**Exercise: a search through films with (111) faces for a chosen work function**

The task is to find, among 9 films with (111) faces, a crystal whose work function is 4.83 eV within 0.01 eV. We use RPBE in GPAW and calculate one candidate after the other.

The table below lists the mean nearest-neighbour distance for each candidate, taken from earlier calculations.

| candidate | crystal structure | film | mean nearest-neighbour distance (Å) |
|---|---|---|---|
| Au2Rh3(111) | – | 11 Å, Au at the surface | 2.6749 |
| Pd2Ir3(111) | – | 11 Å, Pd at the surface | 2.7054 |
| Co(111) | fcc | 10.1 Å | 2.4769 |
| Rh2Ir3(111) | – | 11 Å, Rh at the surface | 2.7070 |
| Cu2Rh3(111) | – | 11 Å, Cu at the surface | 2.6712 |
| Rh(111) | – | 11 Å, Rh at the surface | 2.6749 |
| Ni2Rh3(111) | – | 11 Å, Ni at the surface | 2.6067 |
| Ir3Ru2(111) | – | 11 Å, Ru at the surface | 2.6664 |
| Ir(111) | – | 11 Å, Ir at the surface | 2.7070 |

We pick candidates with one trend in mind. In earlier results for films with (111) faces, a larger mean nearest-neighbour distance mostly came with a larger work function. The first candidate is Ir(111), and its work function comes out as 5.38 eV. That is too high, so the next candidate should have a smaller mean nearest-neighbour distance: Co(111), with 2.4769 Å. It gives 4.83 eV. That meets the target of 4.83 eV within the tolerance, so this is the crystal we wanted.